### Screening of crystals that contain gallium for a target formation energy

A formation energy of −0.83 eV/atom, within 0.04 eV/atom, is the target for a search among 10 crystals that contain gallium. Each candidate is calculated in turn with PET-MAD-S 1.6+D3(BJ) in UPET. For each candidate, the volume per atom has been obtained in earlier calculations. The values are as follows.

| candidate | volume per atom (Å³) |
|---|---|
| Al5GaP6 (Pm) | 20.2 |
| YScGaN3 (Imm2) | 11.8 |
| CaGa2P2 (P6_3/mmc) | 20.6 |
| GaIn4As5 (Imm2) | 26.8 |
| Ga2HgS4 (Ama2) | 22.5 |
| Ga10SbAsP8 (Pm) | 20.9 |
| ScGaN2 (C2/m) | 10.3 |
| Sc2Al2GaN5 (C2/m) | 9.6 |
| Ga2InSb3 (P3m1) | 30.4 |
| GaS (P6_3mc) | 21.4 |

A trend is known from earlier results for crystals that contain gallium: a larger volume per atom mostly goes with a higher formation energy. It is applied here to guide the choice.

For Sc2Al2GaN5, the first candidate, a formation energy of −1.55 eV/atom is obtained.

A larger volume per atom is sought because the last value is too low. The candidate CaGa2P2 (20.6 Å³) is taken and gives −0.83 eV/atom.

The crystal sought is thereby found, and no further candidates are examined.